The target is a lattice parameter a of 3.850 Å for BaCaTi2O6 (Pm), within 0.003 Å. The setting to vary is the pressure. Each run uses PBEsol in GPAW. We can run the calculation at 0, 4, 8 and 12 GPa only.

We begin at 0 GPa and get 3.891 Å.

So far the value is too high. Since pressure usually shortens the lattice parameters, we move to 8 GPa. The result is 3.848 Å.

The result is close enough to 3.850 Å. The search ends after two runs.